The task: find one of 10 films with (100) faces whose electron affinity is 1.1 eV, within 0.1 eV. We calculate candidates one by one with PBE0@PBE in GPAW 26.7.0. The geometries are those relaxed with PBEsol, not with the method used for the values. Earlier calculations give the band gap of each candidate. The table lists them.

```
candidate        crystal structure    film  band gap (eV)
TeSe5(100)                      C2   5.3 Å            1.5
Cs2S3(100)                  Cmc2_1  11.4 Å            3.3
ZrO2(100)                   P2_1/c  15.2 Å            6.1
AlBN2(100)                  Pmn2_1   4.2 Å            4.2
Ga2O3(100)                    C2/m  11.9 Å            4.7
ZnCd2S3(100)                    C2  18.0 Å            3.3
Li3Al2GaO6(100)               C2/m   4.3 Å            4.7
K2PtH4(100)                 I4/mmm   5.7 Å            5.1
Ga3SbAs2(100)                 Imm2   8.3 Å            2.1
CsCSN(100)                    Pnma   7.9 Å            5.8
```

For films with (100) faces, earlier results link the two properties: when the band gap is larger, the electron affinity is mostly smaller. We choose candidates with this in mind. The search begins with Li3Al2GaO6(100), at an electron affinity of 1.6 eV. Too high. K2PtH4(100) has a larger band gap, 5.1 eV. Its result is 1.1 eV. This crystal fits the target of 1.1 eV. We end the search here.